This search looks for the strain along [100] under uniaxial stress that gives Ni8W (I4/mmm) a transverse strain of 0.33 %, to within 0.07 %. Each run is a PBEsol calculation in the unnamed code. The possible settings are -2.4, -1.2, +1.2 and +2.4 %. Values between them were not calculated.

The first run, at +1.2 %, gives −0.37 %. The result so far was too low. Since a crystal that is stretched in one direction usually shrinks across it, the next run used −2.4 %. It gave 0.72 %. By a linear estimate, the target lies at about −1.1 %. The run is made at −1.2 %, the nearest possible setting. It yields 0.36 %. This is within the tolerance, and the search ended.